### How to set the biaxial strain in the (001) plane so that NaCrO2 (C2/m) reaches a chosen volume per atom

We want the biaxial strain in the (001) plane at which NaCrO2 (C2/m) has a volume per atom of 9.40 Å³, give or take 0.03 Å³. The runs below use PBEsol in VASP. The settings available are -4.5, -3, -1.5 and 0 %. No other values can be run.

I started at 0 %, which gives 10.00 Å³. The value so far is too high. Since stretching a crystal usually gives it more volume, the next setting to try is -3 %, and that gives 9.58 Å³.

Fitting a straight line to the last two runs suggests -4.3 %. The closest setting on offer is -4.5 %, and the result is 9.38 Å³. That meets the target within the tolerance, and the search ends here.

To keep things easy to follow, all runs are collected below in the order they were done.

```
strain (%)  volume per atom (Å³)
0                          10.00
-3                          9.58
-4.5                        9.38
```